Pressure needed for a given lattice parameter a in FePd (P4/mmm)

The aim is to find the pressure at which FePd (P4/mmm) has a lattice parameter a of 2.6325 Å, within 0.0010 Å. Method: MEAM in LAMMPS 22 Jul 2025. The search is limited to 0, 2.5, 5, 7.5 and 10 GPa, as runs at other settings are not possible.

Starting at 0 GPa gives 2.6617 Å. The current value is too high. It is known that pressure usually shortens the lattice parameters. This points to 2.5 GPa, and the run there gives 2.6532 Å. A straight line through the two latest runs points to about 8.6 GPa. The run at 7.5 GPa, closest to it, gives 2.6387 Å. By a straight line through the last two points, the target lies at about 9.6 GPa. 10 GPa is the nearest setting and gives 2.6324 Å. This meets the target of 2.6325 Å within the tolerance, and the search ends after four runs.